We want to find, among 9 crystals that contain silicon, a crystal whose elastic constant C11 is 213.81 GPa, allowing 10.00 GPa. The elastic constant C11 is calculated for one candidate after another with LDA in CP2K 2026.2. The following table lists the mean nearest-neighbour distance for each candidate, taken from earlier calculations.

| candidate | structure | mean nearest-neighbour distance (Å) |
|---|---|---|
| SiC | rock salt | 2.00 |
| Si3N4 | Fd-3m | 1.79 |
| SiGe7 | P-43m | 2.40 |
| SiC | P-6m2 | 1.74 |
| ZrSiS | P4/nmm | 2.57 |
| Si2GeC | P-4m2 | 2.05 |
| Si2SnC3 | I-4m2 | 1.93 |
| NiSi2 | fluorite | 2.31 |
| Si7Ge | P-43m | 2.34 |

For crystals that contain silicon, earlier results suggest that where the mean nearest-neighbour distance is larger, the elastic constant C11 is mostly lower. That points us toward the next candidate.

1. First we calculate Si7Ge and obtain 160.15 GPa.
2. That is too low, so we turn to a crystal with a smaller mean nearest-neighbour distance: NiSi2, whose mean nearest-neighbour distance is 2.31 Å. It gives 212.97 GPa.

That matches the target of 213.81 GPa, so this crystal is the one sought.